Finding a crystal with a chosen band gap among crystals that contain aluminium

Target: a band gap of 4.028 eV, within 0.200 eV. Candidates: 11 crystals that contain aluminium. I calculate them one by one with MS2, in VASP 6.6.1. Before computing the values, I relaxed the structures with PBE. Each candidate with its known mean atomic mass:

| candidate | structure | mean atomic mass (u) |
|---|---|---|
| Al6As5P | Cm | 47.29 |
| LiAlW2O8 | P2 | 44.13 |
| ScAlGaInS6 | R3 | 44.88 |
| Lu4AlGa3O12 | R3 | 56.40 |
| YAlSi2O7 | C2 | 25.82 |
| Al2In4As5P | P1 | 76.57 |
| Al2InBSb4 | P3m1 | 83.33 |
| Ba2TaAlSe6 | P4/mmm | 95.64 |
| ScAl2Sb3 | P-6m2 | 77.37 |
| MgZrAl2O6 | R32 | 26.55 |
| Al2CoNi | Imm2 | 42.90 |

Previous results for crystals that contain aluminium link mean atomic mass and band gap. Those with a higher mean atomic mass mostly have a smaller band gap, and I choose on that basis.

Ba2TaAlSe6 comes first. It gives 0.000 eV. Too low a result was obtained, and the next candidate, ScAlGaInS6, was picked for its lower mean atomic mass of 44.88 u. Its result is 1.981 eV. That is below the target. Next is MgZrAl2O6, with a lower mean atomic mass of 26.55 u. Result: 4.019 eV. So this is the one, and I stop here.